I wanted to find, among 9 crystals of space group Pm-3m that contain oxygen, one with a mean nearest-neighbour distance of 2.262 Å give or take 0.030 Å. Each candidate was calculated in turn with MACE-MPA-0 in MACE.

I started from the mean atomic mass, which is known for all candidates:

<table>
<tr><th>candidate</th><th>mean atomic mass (u)</th></tr>
<tr><td>Ba3PbO</td><td>127.0</td></tr>
<tr><td>Mg3SnO</td><td>41.5</td></tr>
<tr><td>Hf3TiO8</td><td>59.3</td></tr>
<tr><td>Rb3AuO</td><td>93.9</td></tr>
<tr><td>Sr3SnO</td><td>79.5</td></tr>
<tr><td>Ca3PbO</td><td>68.7</td></tr>
<tr><td>Sr3PbO</td><td>97.2</td></tr>
<tr><td>Ca3CO</td><td>29.6</td></tr>
<tr><td>CaZr8Pb7O24</td><td>65.1</td></tr>
</table>

In earlier results for crystals of space group Pm-3m that contain oxygen, the ones with a higher mean atomic mass mostly had a larger mean nearest-neighbour distance, which is what I used here. First I calculated Sr3PbO and got 2.810 Å. This is too high, so a crystal with a lower mean atomic mass is next: Hf3TiO8, with 59.3 u. It gives 2.155 Å. Fitting a straight line to the last two results, the target should be at a mean atomic mass of roughly 65.5 u. The closest remaining candidate is CaZr8Pb7O24 (65.1 u), which gives 2.271 Å. That matches 2.262 Å, so this is the crystal I was after, found in three runs.